For BaTiO3 (R3m), runs with PET-OMAD-S in UPET search for the pressure that brings the lattice parameter c to 6.8658 Å, within 0.0100 Å. At settings other than 0, 4, 8 and 16 GPa, no runs can be done.

At 16 GPa, the first run gives 6.7041 Å. So far the result is too low. Because pressure usually shortens the lattice parameters, the search turns to 8 GPa. The run there gives 6.7924 Å. Drawing a straight line through the last two points puts the target near 1.3 GPa, so 0 GPa comes next and gives 6.9464 Å. By a linear estimate, the target lies at about 4.2 GPa. Running at the nearest setting, 4 GPa, yields 6.8624 Å. The target of 6.8658 Å is met within the tolerance, and the search is complete after four runs.

Each run named in the text is listed here, earliest first.

```
pressure (GPa)   c (Å)
16              6.7041
8               6.7924
0               6.9464
4               6.8624
```